The target is a band gap of 1.938 eV for BaSnS2 (P2_1/c), with a tolerance of 0.008 eV. The setting varied is the strain along [010] under uniaxial stress. Each run uses r2SCAN in the unnamed plane-wave code. Calculations are available only at -1, 0, +1 and +2 %.

The search starts at +2 %. The result is 1.893 eV. A value that is too low came from the first run. That run used a setting at the end of the range. The remaining candidates all lie on one side. +1 % comes next. The result is 1.938 eV. The result matches the target of 1.938 eV within the tolerance. No further run is needed.